Tuning the density of HfB2 (P6/mmm) through the pressure

Aim: find the pressure at which HfB2 (P6/mmm) has a density of 11.877 g/cm³, within 0.030 g/cm³, using PBEsol in VASP 6.6.1. The only available settings are 0, 4, 8, 12 and 16 GPa.

A first run at 0 GPa yields 11.383 g/cm³. The value so far is too low. Since pressure raises the density, the next run uses 4 GPa, which gives 11.552 g/cm³.

A straight line through the two latest runs hits the target at about 11.7 GPa. At 12 GPa, the nearest available setting, the result is 11.869 g/cm³. The target, 11.877 g/cm³, is reached within tolerance, so the search ends here after three runs.